This section finds the share of As replaced by Sb that gives AlAs (zinc blende) an entropy at 298 K of 30.7 J/(K·mol of atoms), within 0.2 J/(K·mol of atoms). All runs used PET-OMAD-S as implemented in UPET 0.3.1. Only 0, 25, 50, 75 and 100 % are available as settings for the runs.

We started at 25 %. This gives 29.4 J/(K·mol of atoms).

The value is too low, and one run does not show which way to go. A run at 0 % gives 28.1 J/(K·mol of atoms).

From a straight line through the last two results, the target lies at about 50 %. At 50 %, the closest setting, the value is 30.6 J/(K·mol of atoms).

The search stops here, since the result matches 30.7 J/(K·mol of atoms) within the tolerance.